A target Debye temperature among crystals that contain iron

Which of 11 crystals that contain iron has a Debye temperature of 352 K, within 5 K? We calculate the Debye temperature for one candidate at a time, with SevenNet-0 in SevenNet.

Earlier calculations give the volume per atom of each candidate. The table lists them.

| candidate | volume per atom (Å³) |
|---|---|
| Fe2Sb2O7 (C2/m) | 14.59 |
| Ba4TiTa2FeO12 (I4/mmm) | 14.09 |
| YFeNi2Pt2 (Amm2) | 15.89 |
| MnFe3Co2 (P-3m1) | 10.79 |
| LaFe2BiO6 (R3) | 12.72 |
| MnFeNiPt (P2/m) | 12.09 |
| Ca2FeMoSi2 (P-4m2) | 20.60 |
| GdY2Fe9 (R3m) | 15.24 |
| Fe2Ni5Pd (Pmmm) | 11.61 |
| Hf3Fe3Ge2Pb (P-62m) | 16.53 |
| TaFe2 (cubic Laves) | 13.02 |

Earlier results for crystals that contain iron show that those with a larger volume per atom mostly have a lower Debye temperature. We use this to guide the choice.

TaFe2 goes first. It gives 280 K. We need a higher value, so we move to a smaller volume per atom. MnFe3Co2 has 10.79 Å³ and gives 383 K. A straight line through the last two results puts the target at a volume per atom of about 11.46 Å³. Fe2Ni5Pd comes nearest among those left, with 11.61 Å³. It gives 355 K. This is the crystal we are looking for, so the search ends.